**On locating a prescribed maximum gap near the Fermi level among point defects in crystals that contain silver**

One of 8 point defects in crystals that contain silver with a maximum gap near the Fermi level of 0.40 eV, within a tolerance of 0.01 eV, is sought. The candidates are calculated in turn with LDA, using VASP 6.6.1.

The table below lists the distance to the site's neighbours of the candidates, as obtained in earlier calculations.

| candidate | crystal structure | defect | mean distance to neighbours (Å) |
|---|---|---|---|
| Ag2O | Pn-3m | H-doped, cell of 24 atoms | 1.86 |
| Hf2AgIrSn2 | R3m | V-doped, cell of 24 atoms | 2.66 |
| Ag3SbS3 | R3c | Ti-doped, cell of 28 atoms | 2.28 |
| Ag2SiTeO6 | R3 | Ge-doped, cell of 40 atoms | 1.90 |
| AgI | rock salt | Ca-doped, cell of 32 atoms | 3.04 |
| AgAuF4 | I4/mcm | 12.5% O | 1.92 |
| LiAgCl2 | I4_1/amd | Hg-doped, cell of 32 atoms | 2.83 |
| InAgO2 | R-3m | Ga-doped, cell of 28 atoms | 2.00 |

In earlier results for point defects in crystals that contain silver, the maximum gap near the Fermi level mostly falls as the distance to the site's neighbours rises, a larger distance to the site's neighbours going with a smaller maximum gap near the Fermi level. This trend guides the selection. The search begins with Ca-doped AgI, and its maximum gap near the Fermi level is found to be 0.23 eV. To raise the result, a crystal with a smaller distance to the site's neighbours is required, and V-doped Hf2AgIrSn2, with 2.66 Å, is selected. It gives 0.27 eV. Since the value falls short of the target, a candidate with a smaller distance to the site's neighbours is chosen, namely Ga-doped InAgO2 (2.00 Å). The calculation yields 0.40 eV. This crystal meets the target of 0.40 eV within the tolerance and is thus the one that was sought. The search required three runs.